Searching among crystals of space group Pmm2 for a given maximum zone-centre phonon frequency without LO shift

The task is to find, among 10 crystals of space group Pmm2, a crystal with a maximum zone-centre phonon frequency without LO shift of 447 cm⁻¹, to within 8 cm⁻¹. Each candidate is calculated separately with PBEsol in the unnamed plane-wave code.

The bulk modulus of each candidate has been calculated before. These results are collected below.

| candidate | bulk modulus (GPa) |
|---|---|
| VMoN2 | 368.4 |
| Ti2VMoSi4 | 169.3 |
| TaMoN2 | 366.3 |
| Ta2SiGe | 187.4 |
| InBAsP | 89.6 |
| Zn3CdO4 | 132.9 |
| NbMoN2 | 358.3 |
| RuW2MoC4 | 389.4 |
| TaNbN2 | 350.2 |
| Si5Pb3 | 53.4 |

We can make use of earlier results for crystals of space group Pmm2. In those, the bulk modulus and the maximum zone-centre phonon frequency without LO shift mostly rise together, so a higher bulk modulus points to a higher maximum zone-centre phonon frequency without LO shift.

1. We start the search with InBAsP and obtain 600 cm⁻¹.
2. The value is above the target. We therefore choose Si5Pb3, which has a lower bulk modulus of 53.4 GPa, and obtain 442 cm⁻¹.

We are now within the tolerance, so this is the crystal the search was meant to find.